Calculations with PBEsol, performed in Quantum ESPRESSO, are used to find the biaxial strain in the (110) plane that brings the Young's modulus of AlBN2 (P-4m2) to 419.7 GPa within 2.0 GPa. Runs can be carried out at -2, -1, 0, +1 and +2 % and at no other settings.

The first calculation, at 0 %, gives 437.7 GPa. A second run is required because the first value lies above the target and a single point does not indicate the direction. At −2 %, 450.2 GPa is obtained. The last two runs define a straight line that meets the target near +2.9 %. The closest setting that can be used is +2 %, which gives 419.4 GPa. This result meets the target within the tolerance. The search was accordingly concluded, three runs having been made in all.